**Which strain along [100] under uniaxial stress gives PbSe (Cmcm) the wanted density**

Here I determine the strain along [100] under uniaxial stress at which PbSe (Cmcm) reaches a density of 8.32 g/cm³, within 0.01 g/cm³, by calculation with rev-vdW-DF2 in VASP. Runs are only possible at -1.2, 0, +1.2 and +2.4 %.

The first run, at 0 %, gives 8.28 g/cm³. With the value too low, I use the fact that stretching a crystal usually lowers its density and pick -1.2 % next. This gives 8.32 g/cm³. With this I have met the target of 8.32 g/cm³ after two runs.